PET-OMAD-S calculations in UPET, done one candidate at a time, are used to find which of 14 crystals that contain arsenic has a Debye temperature within 9.00 K of 301.18 K.

Each candidate is listed with its mean atomic mass, which is known beforehand.

| candidate | mean atomic mass (u) |
|---|---|
| AlIn3Sb3As (Amm2) | 101.46 |
| Al5As2P3 (R3m) | 37.77 |
| Sr3Zn6SbAs5 (P31m) | 76.77 |
| Al2Ga2In4Sb3As5 (Cm) | 87.04 |
| GaIn4As5 (Imm2) | 90.36 |
| Cd2As3P (C2) | 80.09 |
| Ga3InAs4 (P-4m2) | 77.96 |
| Al5AsP4 (I-4) | 33.37 |
| Zn2GeSnAs4 (Pc) | 77.72 |
| TaNbAs2 (R-3m) | 105.92 |
| Cd2SiGeAs4 (I-4) | 78.15 |
| Ga7Sb3AsP3 (R3) | 72.94 |
| Sr6BiAsN2 (Fm-3m) | 83.76 |
| Zn2SnPbSb2As2 (P1) | 106.25 |

Earlier results for crystals that contain arsenic show that those with a higher mean atomic mass mostly have a lower Debye temperature, and we use this to guide the choice. Al2Ga2In4Sb3As5 is the first candidate. Its result is 244.42 K. Since the result is below the target, the next candidate should have a lower mean atomic mass. We choose Ga7Sb3AsP3 (72.94 u), which gives 305.99 K. That is within the tolerance, so the search ends with this crystal.